The aim here is to find which of 13 crystals that contain iron has a maximum zone-centre phonon frequency without LO shift of 368.1 cm⁻¹ within 8.0 cm⁻¹, calculating the maximum zone-centre phonon frequency without LO shift with LDA in VASP for one candidate at a time. Known from earlier work, the mean nearest-neighbour distance of each candidate appears in the table below.

| candidate | structure | mean nearest-neighbour distance (Å) |
|---|---|---|
| FeNiS4 | P2/m | 2.1842 |
| Ti2Fe4SnC | P4/mmm | 2.3973 |
| FeCoNiPt | P4mm | 2.4716 |
| FeNi | P4/mmm | 2.4262 |
| FeS2 | Pnnm | 2.1812 |
| AlFe2Mo | Heusler | 2.4856 |
| FeSi | CsCl type | 2.3536 |
| FeCo | CsCl type | 2.3928 |
| FePt | P4/mmm | 2.6349 |
| Fe4Co3Pd | Im-3m | 2.4442 |
| FeNi2Pt | Pmmm | 2.4624 |
| CaFe2AsP | I4mm | 2.3526 |
| FeCoRuSi | F-43m | 2.4525 |

For crystals that contain iron, previous results indicate that the maximum zone-centre phonon frequency without LO shift is mostly lower when the mean nearest-neighbour distance is larger, and the search made use of this.

The first candidate is FeCoNiPt, whose maximum zone-centre phonon frequency without LO shift comes out as 269.9 cm⁻¹. As the result falls short of the target, CaFe2AsP, with a smaller mean nearest-neighbour distance of 2.3526 Å, is calculated next and gives 432.9 cm⁻¹. A straight line through the last two results puts the target at a mean nearest-neighbour distance of about 2.3999 Å. Of the candidates left, Ti2Fe4SnC comes nearest, at 2.3973 Å, and it gives 371.8 cm⁻¹. This is the crystal that was sought, and the search ends here.